Locating a crystal with a chosen electron affinity among sheets that contain tellurium

Using LDA in VASP, we went through 12 sheets that contain tellurium one candidate at a time, looking for one with an electron affinity of 4.64 eV, within 0.04 eV. Structural relaxation was carried out separately, with PBE+D3(BJ), ahead of these calculations.

We start from the band gap values of the candidates, which earlier calculations have already provided.

```json
[
  {"candidate": "GaInTeSe", "form": "single layer", "band gap (eV)": 1.18},
  {"candidate": "BiSb3Te6", "form": "2 layers", "band gap (eV)": 0.36},
  {"candidate": "Bi2Sb2Te3Se3", "form": "single layer", "band gap (eV)": 0.36},
  {"candidate": "Bi4Te5Se", "form": "2 layers", "band gap (eV)": 0.44},
  {"candidate": "Hf3TeS5", "form": "single layer", "band gap (eV)": 0.69},
  {"candidate": "BiSbTe2Se", "form": "3 layers", "band gap (eV)": 0.26},
  {"candidate": "HfTeS", "form": "single layer", "band gap (eV)": 0.00},
  {"candidate": "Bi2Te2S", "form": "3 layers", "band gap (eV)": 0.36},
  {"candidate": "GaTe", "form": "single layer", "band gap (eV)": 1.43},
  {"candidate": "Bi2TeSe2", "form": "turned 180°, Se over Se", "band gap (eV)": 0.81},
  {"candidate": "Sb2Te3", "form": "single layer", "band gap (eV)": 0.72},
  {"candidate": "Bi3SbTe6", "form": "single layer", "band gap (eV)": 0.83}
]
```

In earlier results for sheets that contain tellurium, candidates with a larger band gap mostly had a smaller electron affinity, so we let the band gap steer the search.

Calculating Bi2Sb2Te3Se3 first, we find an electron affinity of 5.05 eV. This is too high, so we turn to a crystal with a larger band gap: Bi2TeSe2, whose band gap is 0.81 eV. It gives 5.06 eV. Bi2TeSe2 does not follow the rule of thumb: its result lies further from the target, so the band gap is not the whole story. The search continues. Since the value is too high, the next candidate should have a larger band gap. We chose GaTe, with 1.43 eV, and found 4.12 eV. The last two results, joined by a straight line, suggest a band gap of about 1.09 eV. Among the remaining crystals, GaInTeSe with 1.18 eV is closest. Its result is 4.50 eV. To bring the result up, we pick a crystal with a smaller band gap, namely Bi3SbTe6 (0.83 eV), and obtain 4.63 eV. Bi3SbTe6 gives 4.63 eV, close enough to 4.64 eV, and is the answer after five runs.